For NbMoSiC (R3m), the biaxial strain in the (11-20) plane was sought at which the volume per atom equals 13.446 Å³ to within 0.030 Å³, using UPET 0.3.1 with PET-MAD-S 1.6. Runs can be carried out at -3.6, -2.4, -1.2 and 0 % and at no other settings.

The search was started at 0 %, where a value of 13.498 Å³ was obtained. It is known that stretching a crystal usually gives it more volume. Because the current value is too high, -1.2 % was chosen next, and it yielded 13.357 Å³. Between -1.2 % and 0 %, two adjacent settings, the target of 13.446 Å³ is crossed, but neither result is close enough to it. The nearest value is 13.498 Å³, for 0 %. By linear interpolation, the target would be reached at about -0.4 %.